Among 11 films that contain gallium, one with a band gap of 3.05 eV within 0.10 eV is the goal. We compute the band gap candidate by candidate with r2SCAN in the unnamed plane-wave code.

The table below collects the mean nearest-neighbour distance of every candidate, taken from earlier calculations.

| candidate | crystal structure | film | mean nearest-neighbour distance (Å) |
|---|---|---|---|
| AgGaS2(110) | I-42d | 18.0 Å | 2.326 |
| GaInSb2(11-20) | R3m | 4.5 Å | 2.661 |
| GaIn2AsP2(010) | Cc | 12.3 Å | 2.434 |
| Ga2SbAs(11-20) | P3m1 | 10.6 Å | 2.486 |
| Ga2In3As3P2(11-20) | R3m | 4.1 Å | 2.424 |
| GaN(110) | zinc blende | 11.1 Å | 1.911 |
| Ti2AlGa(110) | Pmmm | 4.6 Å | 2.751 |
| Sc2Ta2GaAs(110) | F222 | 4.5 Å | 2.704 |
| GaSb(11-20) | wurtzite | 8.5 Å | 2.629 |
| Al3GaO6(11-20) | R-3 | 4.9 Å | 1.775 |
| GaInSbAs(11-20) | R3m | 4.3 Å | 2.521 |

Earlier results for films that contain gallium show that those with a larger mean nearest-neighbour distance mostly have a smaller band gap, and this guides the choice of the next candidate. We begin with GaInSbAs(11-20) and obtain 1.63 eV. Since the value is too low, the search moves to AgGaS2(110), whose mean nearest-neighbour distance is smaller at 2.326 Å. Its result is 1.90 eV. The value lies below the target, and GaN(110), with a smaller mean nearest-neighbour distance of 1.911 Å, comes next. The calculation yields 1.93 eV. The result falls short of the target. We turn to a crystal with a smaller mean nearest-neighbour distance, Al3GaO6(11-20) with 1.775 Å, and obtain 4.11 eV. The search finds no crystal that meets the target. Its rule and the data collected so far limit the mean nearest-neighbour distance of the wanted crystal to the range from 1.775 Å to 1.911 Å, but the list of untried candidates contains none in that range. Al3GaO6(11-20) gives the nearest value, 4.11 eV.